Searching among crystals of the NiAs type for a given lattice parameter c

The problem is to find which of 12 crystals of the NiAs type has a lattice parameter c of 6.3988 Å, within 0.0900 Å. The lattice parameter c is calculated with r2SCAN+D3(BJ) in GPAW, for one candidate at a time.

We have at our disposal the mean atomic mass of each candidate, listed in the table below.

```
candidate  mean atomic mass (u)
ZnSe                       72.2
GaN                        41.9
BN                         12.4
ZnS                        48.7
GaSe                       74.3
BeTe                       68.3
GaTe                       98.7
AlN                        20.5
GaAs                       72.3
AsS                        53.5
CdSe                       95.7
GeC                        42.3
```

For crystals of the NiAs type, earlier results indicate that the lattice parameter c is mostly larger where the mean atomic mass is higher. The choice of candidate is guided accordingly.

1. The search starts at GeC, whose calculated lattice parameter c is 5.1607 Å.
2. The result falls short of the target. We therefore turn to GaSe, whose mean atomic mass is higher at 74.3 u, and obtain 6.6607 Å.
3. Joining the last two results by a straight line, we expect the target at a mean atomic mass of roughly 68.7 u. Among the candidates left, BeTe (68.3 u) is nearest, and its result is 5.9866 Å.
4. A linear estimate from the last two results places the target near a mean atomic mass of 72.0 u. The closest remaining candidate is ZnSe, with 72.2 u. It yields 6.0877 Å.
5. Too low a value calls for a higher mean atomic mass. The next candidate is GaAs, at 72.3 u, and it yields 6.2902 Å.

Let us summarize the search. Following its rule and the results gathered, one expects the desired crystal to have a mean atomic mass no lower than 72.3 u and no higher than 74.3 u. Inspection of the remaining candidates shows that none has a mean atomic mass in this interval, so the search yields no crystal. For comparison, GaAs gave the closest value, 6.2902 Å, over the five runs carried out.